Setting biaxial strain in the (110) plane to reach a given volume per atom in NiCu3Ru (I4mm)

The biaxial strain in the (110) plane giving NiCu3Ru (I4mm) a volume per atom of 11.934 Å³ (within 0.010 Å³) is sought. Each run uses PET-OMat-S in UPET. Runs are available only at -2.4, -1.6, -0.8 and 0 %.

The first calculation, at 0 %, gives 12.068 Å³.
Value so far is too high. Since stretching a crystal usually gives it more volume, the next setting is −0.8 %, which gives 11.999 Å³.
A line through the last two results gives about −1.55 %. Nearest setting is −1.6 %, result 11.928 Å³.
The result is close enough to 11.934 Å³. Search ends.